Searching point defects in crystals that contain carbon for a chosen maximum gap near the Fermi level

Using HSE06 in VASP, we will calculate the maximum gap near the Fermi level of 9 point defects in crystals that contain carbon one by one until we find one at 3.24 eV, allowing a deviation of 0.08 eV.

Earlier calculations give the distance to the site's neighbours of each candidate, listed in the table below.

```
candidate  crystal structure                      defect  mean distance to neighbours (Å)
Mg2C            antifluorite  Ga-doped, cell of 24 atoms                            2.276
Al4CO4                Cmc2_1                     12.5% S                            2.189
SiC2N4                 Pn-3m  Ga-doped, cell of 56 atoms                            1.680
AgCSN                   Pnnm                      25% Se                            1.811
Si2PbC3                 P3m1                     5.56% B                            1.987
C                    diamond  Br-doped, cell of 54 atoms                            1.937
Mg2C3                   Pnnm                     16.7% O                            1.992
SiC                     P3m1  Ge-doped, cell of 70 atoms                            2.176
CuCSN                    R3m  Te-doped, cell of 32 atoms                            2.023
```

Earlier results for point defects in crystals that contain carbon show that those with a larger distance to the site's neighbours mostly have a smaller maximum gap near the Fermi level. We can use this to guide the choice.

First on the list is Ga-doped Mg2C, which gives a maximum gap near the Fermi level of 1.30 eV.

Because the result is too low, we choose AgCSN with 25% Se, whose distance to the site's neighbours of 1.811 Å is smaller. Its result is 3.27 eV.

The result for AgCSN with 25% Se is 3.27 eV, close enough to 3.24 eV, so the search ends after two runs.